Problem: at which pressure does the mean nearest-neighbour distance of ZrTe (Pnma) reach 2.884 Å, within 0.001 Å? We answer this with calculations using MACE-MPA-0 in MACE. Only the settings 0, 1, 2 and 3 GPa are available for the calculations.

We begin at 3 GPa. The result is 2.873 Å. We have a value that is too low. It is known that pressure usually brings the atoms closer together. That points the search toward 1 GPa. With 1 GPa we obtain 2.884 Å. This is within the tolerance. The search ends here.